At which pressure does the volume per atom of Ti2SiGe (Pmmm) come to 13.94 Å³, within 0.08 Å³? This is answered with PBE in GPAW 26.7.0. The available runs are limited to 0, 5, 10 and 15 GPa.

A first run is made at 5 GPa. The result is 14.85 Å³.

So far the value is too high. It is known that pressure lowers the volume per atom. The search therefore moves to 15 GPa, which gives 13.94 Å³.

This meets the target of 13.94 Å³ within the tolerance. The search is complete.